**Screening of crystals that contain zirconium for a given minimum direct gap**

Target: minimum direct gap of 2.584 eV (tolerance 0.200 eV). Candidates: 12 crystals that contain zirconium. Method: r2SCAN+rVV10, VASP 6.6.1, one candidate per run. Earlier calculations give the following mean nearest-neighbour distance for each candidate.

| candidate | mean nearest-neighbour distance (Å) |
|---|---|
| ZrTiI2N2 (Pmm2) | 2.3422 |
| ZrO2 (P4_2/nmc) | 2.0785 |
| Zr4GeO10 (I4/mmm) | 2.1703 |
| ZrTiGe2O8 (I-4m2) | 1.8072 |
| ZrSe2 (CdI2 type) | 2.6935 |
| ZrNCl (R-3m) | 2.3381 |
| ZrWO5 (I4mm) | 1.8711 |
| ZrTiPb2O6 (Fm-3m) | 2.1440 |
| PbZrO3 (cubic perovskite) | 2.2477 |
| ZrHf3O8 (P-4m2) | 2.0588 |
| SrZrO3 (P4mm) | 2.1895 |
| Sr2ZrTiO6 (Pmm2) | 2.0959 |

The choice of the next candidate follows a trend seen in earlier results for crystals that contain zirconium: a larger mean nearest-neighbour distance mostly comes with a smaller minimum direct gap. First calculated: ZrSe2, with a minimum direct gap of 1.342 eV. Since the value is below the target, ZrTiI2N2 is chosen for its smaller mean nearest-neighbour distance (2.3422 Å). Result: 0.774 eV. The result for ZrTiI2N2 moved away from the target, contrary to the rule of thumb. Mean nearest-neighbour distance is therefore not the only factor. Since the value is below the target, ZrHf3O8 is chosen for its smaller mean nearest-neighbour distance (2.0588 Å). Result: 4.950 eV. Linear estimate from the last two results: mean nearest-neighbour distance ≈ 2.2194 Å. Nearest remaining candidate: PbZrO3 (2.2477 Å), result 2.842 eV. A straight line through the last two results puts the target at a mean nearest-neighbour distance of about 2.2708 Å. Of the candidates left, ZrNCl comes nearest, at 2.3381 Å, and it gives 2.447 eV. Search complete: this crystal meets 2.584 eV.